Selecting from films that contain chlorine by ionisation energy

Our target is an ionisation energy of 6.241 eV, with a tolerance of 0.090 eV, somewhere among 9 films that contain chlorine. We calculate the candidates one by one with LDA in CP2K 2026.2. Earlier calculations have already provided the band gap of these candidates. They are listed here.

```
candidate       crystal structure                    film  band gap (eV)
NaAsClF5(001)                   –  8 Å, Cl at the surface           3.47
K3S2Cl3O7(010)                  –   8 Å, S at the surface           3.34
CdCl2(001)                   Pnnm                   7.8 Å           2.57
CdBiS2Cl(001)                Pnma                   6.3 Å           0.98
CsICl2(11-20)                R-3m                   6.0 Å           2.11
KClO4(001)                      –   7 Å, O at the surface           5.42
KSClO3(001)                     –   7 Å, S at the surface           2.18
CaCl2(311)               fluorite                  10.0 Å           4.86
KClO3(010)                      –   8 Å, O at the surface           4.82
```

In earlier results for films that contain chlorine, the ionisation energy has mostly been higher where the band gap is larger, so the band gap serves as a guide for picking candidates. For the first candidate, KClO3(010), the calculation gives 6.698 eV. Too high, so we choose a smaller band gap. The next candidate is NaAsClF5(001) (3.47 eV), which gives 8.060 eV. Against the rule of thumb, NaAsClF5(001) takes us further from the target. Clearly other factors matter besides the band gap, so the search continues. Since the value is too high, we pick CdBiS2Cl(001), whose band gap is smaller at 0.98 eV. The calculation gives 5.634 eV. Fitting a straight line to the last two results places the target at a band gap of about 1.60 eV. CsICl2(11-20), at 2.11 eV, is the closest of those left, and its result is 6.239 eV. Its result is within the tolerance, so the search stops here with this crystal as the answer.